To find out which biaxial strain in the (0001) plane brought the minimum direct gap of GaN (wurtzite) to 1.47 eV (within 0.02 eV), I did a series of calculations in the unnamed plane-wave code with PBE. Only the settings -2, -1, 0, +1 and +2 % were available for runs, so I could not check anything in between.

My first run was at 0 %. It gave 1.71 eV.

The value was above the target, but a single run gave no direction, so I tried +2 % as well. That gave 1.47 eV. That matched the target of 1.47 eV within the tolerance, so I stopped.